Matching a set lattice parameter c within a group of crystals of space group P-3

This search covers 8 crystals of space group P-3. The goal is a lattice parameter c of 6.9679 Å, within 0.0400 Å. Candidates are calculated one at a time with PBEsol in GPAW. Each candidate comes with a known mean atomic mass. Here are the values.

```json
[
  {"candidate": "K2SnF6", "mean atomic mass (u)": 34.5},
  {"candidate": "K2TeO3", "mean atomic mass (u)": 42.3},
  {"candidate": "Na2TeO3", "mean atomic mass (u)": 36.9},
  {"candidate": "K3NaW2O6", "mean atomic mass (u)": 50.3},
  {"candidate": "K3NaSe2O6", "mean atomic mass (u)": 32.9},
  {"candidate": "KNa3Te2O6", "mean atomic mass (u)": 38.3},
  {"candidate": "K2SnAs2S6", "mean atomic mass (u)": 49.0},
  {"candidate": "K3NaTe2O6", "mean atomic mass (u)": 41.0}
]
```

Earlier data on crystals of space group P-3 help here. In these, the lattice parameter c is mostly larger where the mean atomic mass is higher. This tells us which candidate to try.

We start with K2SnAs2S6. The result is 7.2172 Å. The result is above the target. The next candidate should have a lower mean atomic mass. We take K2TeO3, whose mean atomic mass is 42.3 u. It gives 6.9705 Å. This is the crystal we were looking for. The search stops here.